Using LDA in FLEUR MaX-R8.1, calculate the minimum direct gap of 14 crystals of three elements one by one until one comes to 1.427 eV within 0.100 eV. Structures were relaxed beforehand with PBEsol. Each candidate's mean atomic mass, known beforehand, is listed below.

```
candidate         structure  mean atomic mass (u)
YTaO4                  Cmmm                  55.6
Ba2PbO4              I4/mmm                  78.0
YNiBi          half-Heusler                 118.9
YScO3              P6_3/mmc                  36.4
KZnF3      cubic perovskite                  32.3
Ga2InP3               I-4m2                  57.9
LaLuO3               P2_1/m                  72.4
SrTiO3                 P4mm                  36.7
AlIn2P3               I-4m2                  58.3
LuNbO4                P-4m2                  55.3
LiBeSb               P4/nmm                  45.9
NaLi5P2                P3m1                  15.0
Cd3SeS2               I-4m2                  80.1
CsPbBr3    cubic perovskite                 116.0
```

Within crystals of three elements, earlier results suggest that a higher mean atomic mass mostly means a smaller minimum direct gap. Candidates picked with that in mind.

1. Run 1: KZnF3, with a minimum direct gap of 5.381 eV.
2. The value is too high, so the next pick has a higher mean atomic mass. YNiBi, with 118.9 u, gives 0.680 eV.
3. The last two results, joined by a straight line, meet the target at a mean atomic mass of about 105.1 u. Of the remaining crystals, CsPbBr3 (116.0 u) is closest. It gives 1.387 eV.

This is the crystal sought (target 1.427 eV). Search stopped after three runs.